The mean nearest-neighbour distance of Li3P (P6_3/mmc) should come to 2.4985 Å, within 0.0030 Å. The biaxial strain in the (0001) plane that achieves this is sought with PET-OMat-S in UPET. At -2, -1, 0, +1 and +2 % a run is possible, and at no other setting.

Starting at 0 % yields 2.4762 Å.

So far the result is too low, and stretching a crystal usually moves its atoms apart. That points to +2 %, which gives 2.5000 Å.

Close enough to 2.4985 Å. The search stops after two runs.

By interpolation between runs, about +1.87 % would give exactly 2.4985 Å.